For HfTiSiSnO8 (I-4m2), the pressure giving a lattice parameter c of 6.32 Å within 0.01 Å is located with PBEsol calculations in the unnamed plane-wave code. Calculations are available only at 0, 4, 8, 12 and 16 GPa.

Starting at 0 GPa, the result is 6.44 Å. The value so far is too high. Since pressure usually shortens the lattice parameters, the next setting is 4 GPa, which gives 6.40 Å.

A straight line through the last two runs reaches the target at about 12.0 GPa. The nearest available setting, 12 GPa, gives 6.34 Å. A linear estimate from the last two runs puts the target at about 14.7 GPa. The nearest setting available is 16 GPa, which gives 6.31 Å. This lies within tolerance, so the search stops after four runs.